Lattice parameter c of SrTiAl2O6 (R32) as a function of pressure

This section determines, by SevenNet-0+D3(BJ) calculations in SevenNet, the pressure for which the lattice parameter c of SrTiAl2O6 (R32) is 12.98 Å, within 0.01 Å. The admissible settings for a run are limited to 0, 2.5, 5 and 7.5 GPa.

A first calculation at 5 GPa gives a value of 12.82 Å. At this stage the result was too low. It is known that pressure usually shortens the lattice parameters. Accordingly, the search moved to 0 GPa, where the calculated value was 12.97 Å. As this is within the tolerance of the target value, no further runs were made. The search required two runs.